Calculations with PBE+U in VASP 6.6.1 were made, one candidate at a time, to find which of 13 crystals that contain gold had a maximum atomic spin moment of 2.87 μB within 0.20 μB.

For each candidate the volume per atom was known from earlier calculations, as listed in the following table.

```
candidate     structure  volume per atom (Å³)
LaGd2Al4Au4        Immm                  22.1
Gd3Au6PtB2         R-3m                  18.6
VMnAuF6          P4_2nm                  14.7
CrTlAu2F6         Fm-3m                  17.1
Eu4Au7Sn9         P-4m2                  26.3
Eu2Al3Au6          R-3c                  20.9
VAu2O3             C2/c                  15.8
V2CrAu3O6          C2/m                  12.8
Gd5Zn3Au9Si4        P-6                  19.6
EuAu4Sn2         I4/mcm                  23.7
FeAuF3             C2/c                  14.8
Eu2AuAsP         Cmc2_1                  26.5
Gd3Cu2Au          Fd-3m                  22.4
```

The choice was guided by earlier results for crystals that contain gold, in which a larger volume per atom mostly went with a larger maximum atomic spin moment.

The first candidate was Eu2AuAsP, with a maximum atomic spin moment of 6.70 μB.

The value was above the target. A smaller volume per atom was needed, and Gd3Au6PtB2, at 18.6 Å³, gave 7.04 μB.

With Gd3Au6PtB2, the result moved away from the target despite its volume per atom. The rule of thumb did not hold here, and the search went on. Being too high, the result pointed to a smaller volume per atom. V2CrAu3O6 (12.8 Å³) was calculated next and gave 2.97 μB.

This crystal met the target within the tolerance, so the search ended here.